## Screening crystals that contain scandium by minimum direct gap

Calculations with CP2K, using LDA, are performed candidate by candidate in order to find which of 12 crystals that contain scandium has a minimum direct gap of 3.44 eV, within 0.10 eV. Before these calculations, the structures were relaxed using r2SCAN. The following table lists the known mean atomic mass of all candidates.

```
candidate    structure  mean atomic mass (u)
Sc5GaN6           C2/m                    32
ScGa3O6             Cm                    35
ScZnAlO4          Imma                    29
MgSc4ZnO8        F-43m                    28
Sc3Al3Ga2N8         Cm                    29
ScIn2N3           P3m1                    53
Sc2CdO4         spinel                    38
ScOF            P2_1/c                    27
ScGaIn2N4           Pm                    50
ScAl4Ga3N8          Cm                    30
Sc7AlN8           Fmm2                    28
YScGa2N4          P4mm                    41
```

The choice is guided by earlier results for crystals that contain scandium, in which the minimum direct gap is mostly smaller where the mean atomic mass is higher.

We begin with ScAl4Ga3N8, which gives 3.10 eV.

This is too low, so a crystal with a lower mean atomic mass is taken next: MgSc4ZnO8, whose mean atomic mass is 28 u. It gives 3.40 eV.

This is the crystal that was sought, and the search ends after two runs.